# Finding the share of Zn replaced by Hg that gives ZnTe (zinc blende) a set lattice parameter a

At which share of Zn replaced by Hg does ZnTe (zinc blende) reach a lattice parameter a of 6.41 Å, within 0.02 Å? r2SCAN calculations in the unnamed plane-wave code answer this. Runs are possible only at 0, 25, 50, 75 and 100 %.

At 0 %: 6.11 Å. With the extreme setting the value is too low, which leaves settings on one side only. 25 % comes next and gives 6.23 Å. Right direction, not far enough, so 50 % is next: 6.34 Å. A straight line through the last two runs reaches the target near 66 %. The nearest available setting, 75 %, gives 6.46 Å. Between neighbouring settings 50 % and 75 % the result passes 6.41 Å without coming within the tolerance. Best: 75 %, 6.46 Å. Interpolated estimate: about 65 %.

The table lists every run above in order of execution.

\begin{tabular}{lr}
\hline
share replaced (\%) & a (Å) \\
\hline
0 & 6.11 \\
25 & 6.23 \\
50 & 6.34 \\
75 & 6.46 \\
\hline
\end{tabular}